**Crystals of the CdI2 type with a prescribed density**

Problem: which of 12 crystals of the CdI2 type has a density of 7.33 g/cm³, within 0.20 g/cm³? The density is calculated with PBE+D3(BJ) in GPAW, one candidate at a time.

Known in advance for every candidate: the mean atomic mass.

```
candidate  mean atomic mass (u)
HfS2                       80.9
Al2Ga                      41.2
MgBr2                      61.4
MoSe2                      84.6
BeCl2                      26.6
PtP2                       85.7
SnO2                       50.2
Al2Sn                      57.6
PdTe2                     120.5
CrBr2                      70.6
VTe2                      102.0
SnS2                       60.9
```

Earlier results for crystals of the CdI2 type show that those with a higher mean atomic mass mostly have a higher density. This guides the choice of the next candidate. For PtP2, the first candidate, the calculated density is 9.83 g/cm³. Since the value exceeds the target, we move to a lower mean atomic mass and take Al2Sn, whose mean atomic mass is 57.6 u. The result is 4.80 g/cm³. A line through the last two points meets the target at a mean atomic mass of about 71.7 u. CrBr2, with 70.6 u, lies closest and yields 4.75 g/cm³. The result for CrBr2 moved away from the target, against the rule of thumb. The mean atomic mass is therefore not all that counts. The search continues. Since the value is below the target, we move to a higher mean atomic mass and take MoSe2, whose mean atomic mass is 84.6 u. The result is 7.22 g/cm³. The result is within the tolerance, so this is the crystal that was looked for.